We look for the pressure that brings the lattice parameter c of AlGa6SbAs6 (Cm) to 11.9116 Å, within 0.0100 Å, using LDA calculations in SIESTA. We can compute the crystal only at 0, 1, 2 and 4 GPa.

Starting at 0 GPa, we get 12.1150 Å. The current value is too high. It is known that pressure usually shortens the lattice parameters, so the search shifts to 1 GPa and finds 12.0588 Å. A linear estimate from the last two results points to about 3.6 GPa. We run the closest setting, 4 GPa, and get 11.9100 Å. The value falls inside the tolerance around the target, which ends the search after three runs.